### Matching the lattice thermal conductivity at 300 K of RuAs2 (Pnnm) to a goal through the pressure

At what pressure does the lattice thermal conductivity at 300 K of RuAs2 (Pnnm) come to 42.48 W/(m K), within 0.50 W/(m K)? Calculations with PBEsol in Quantum ESPRESSO answer this. The available settings are limited to 0, 2, 4 and 6 GPa.

Our first try is at 0 GPa, which gives 35.80 W/(m K). The first run already used a setting at one end of the range, and its result came out too low. That leaves only the settings on one side, so the next run uses 4 GPa, which gives 40.98 W/(m K). Drawing a straight line through the last two results, we expect the target near 5.2 GPa. We take the closest available setting, 6 GPa, and get 43.44 W/(m K). No setting reaches the target. The settings 4 GPa and 6 GPa are neighbours, and the target of 42.48 W/(m K) lies between their results, but neither result is within the tolerance. The closer one is 6 GPa, with 43.44 W/(m K). A straight line between the two results would reach the target at about 5.2 GPa.